Using GPAW 26.7.0 with r2SCAN, the minimum direct gap is calculated for one candidate at a time, to find which of 11 crystals of space group P3m1 has a value of 0.52 eV, within 0.09 eV. For the relaxation of the crystal structures, PBEsol was used, a different method from the one behind these values.

The mean atomic mass of each candidate is already known and is listed in the table below.

| candidate | mean atomic mass (u) |
|---|---|
| ZnPbTeSe | 120 |
| Si3Ge13 | 64 |
| Si2Sn | 58 |
| LaYO3 | 55 |
| CdPbTeSe | 132 |
| Al2GaAs2P | 51 |
| Zn4TeSeS2 | 67 |
| AlGa7N8 | 39 |
| HgPbTeSe | 154 |
| MgCd3Se2S2 | 73 |
| MgHg2Te3 | 135 |

Among crystals of space group P3m1, the minimum direct gap has mostly been found to decrease as the mean atomic mass becomes higher in earlier results, so this helped decide which candidate to try next.

For the first candidate, Zn4TeSeS2, the calculated minimum direct gap is 0.81 eV. The value is too high. The next choice is therefore MgCd3Se2S2, which has a higher mean atomic mass of 73 u, and its result is 1.53 eV. Here the rule of thumb fails, because the result for MgCd3Se2S2 moved away from the target. The mean atomic mass alone does not decide the outcome, so the search continues. Since the result is above the target, a crystal with a higher mean atomic mass is chosen next. This is ZnPbTeSe, whose mean atomic mass is 120 u, and it gives 1.43 eV. The result lies above the target, so HgPbTeSe is tried next, as its mean atomic mass is higher (154 u). It gives 0.58 eV. The result is within the tolerance, which means this crystal is the answer, found after four runs.